## Reaching a target volume per atom in RhO2 (rutile) by adjusting the strain along [110] under uniaxial stress

We want to find the strain along [110] under uniaxial stress at which RhO2 (rutile) has a volume per atom of 10.15 Å³, give or take 0.01 Å³. To find it, we run LDA calculations in SIESTA 5.4.2. The available settings are limited to 0, +0.75, +1.5 and +2.25 %.

We start at 0 % and get 10.04 Å³.

Our current value is too low, and stretching a crystal usually gives it more volume. The search therefore moves to +1.5 %, which gives 10.14 Å³.

This is close enough to the target, and no further runs are needed.